Among 9 sheets that contain chlorine, we want one whose electron affinity comes to 2.31 eV, within 0.10 eV. Calculations run one candidate at a time with r2SCAN+D3(BJ) in GPAW 26.7.0. We took structures that had already been relaxed with PBE+D3(BJ).

Earlier calculations give the band gap of each candidate, listed below.

| candidate | form | band gap (eV) |
|---|---|---|
| MgZnCl4 | 2 layers | 5.190 |
| CuCl2 | 3 layers | 0.711 |
| CaCdCl4 | 2 layers | 4.613 |
| Al2PCl | 2 layers | 0.949 |
| ZnCl2 | single layer | 4.994 |
| CdCl2 | single layer | 4.596 |
| CaCl2 | parallel, Cl over Cl | 6.212 |
| ZnCdCl4 | 3 layers | 4.494 |
| Mg2ZnCl6 | single layer | 5.804 |

Among sheets that contain chlorine, a larger band gap has mostly gone with a smaller electron affinity in earlier results. We use that to guide the choice. The first candidate is CaCdCl4, and its electron affinity comes out as 3.81 eV. The value lies above the target, and CaCl2, whose band gap of 6.212 eV is larger, is tried next. The result is 2.26 eV. We have our answer: CaCl2, with 2.26 eV. That took two runs.